**Which of the crystals that contain aluminium has the band gap we want**

Take 13 crystals that contain aluminium. We're looking for a band gap of 2.971 eV, to within 0.100 eV. We compute one candidate at a time, with AM05 in VASP. Before these runs, the structures had already been relaxed, using r2SCAN. The table lists the mean atomic mass for each candidate. We have those numbers already.

```
candidate,mean atomic mass (u)
Al2Ga4P3N3 (C222),39.0
YSc4AlN6 (Cm),31.6
AlCu4 (I4/m),56.2
NbAlC (R3m),44.0
TaAl2W3Mo2 (C2),122.3
LaAlO3 (cubic perovskite),42.8
AlGaIn2AsP3 (Cm),61.8
AlB2N3 (P3m1),15.1
Al2GaCd3Bi3Te3 (Cm),122.6
Nb2AlN (P6_3/mmc),56.7
Al3Ga3In2As8 (C2),69.9
Rb2KAlF6 (Fm-3m),35.1
Al3Ga2InTe6 (Cm),91.7
```

In crystals that contain aluminium, earlier results link the two the other way round. A higher mean atomic mass mostly means a smaller band gap. We let that steer the choice.

1. First candidate: AlGaIn2AsP3. Result: 0.852 eV.
2. The value is too low, so we move to a lower mean atomic mass. We take YSc4AlN6 (31.6 u) and get 0.170 eV.
3. The rule of thumb didn't hold for YSc4AlN6. Its result is further from the target. The mean atomic mass alone doesn't decide it. We carry on. We are below the target, so we move to a lower mean atomic mass and take AlB2N3 (15.1 u). The result is 2.977 eV.

That is within the tolerance of the target. So we have found it, after three runs.